We look for the biaxial strain in the (001) plane that brings the band gap of Ba2TiSnO6 (P4/mmm) to 2.98 eV. A deviation of 0.01 eV is allowed. The method is r2SCANh, in VASP 6.6.1. All structures had been relaxed with r2SCAN first. That is a different method from the one used here. We can run the calculation at -1, 0, +1 and +2 % only.

First run: +1 %. Result: 3.03 eV. This is too high. One run does not show which way to go. So a second run is made at -1 %. It gives 3.08 eV.

The value moved away from the target. We turn around and run at +2 %. It gives 2.99 eV. This is within the tolerance. The search ends.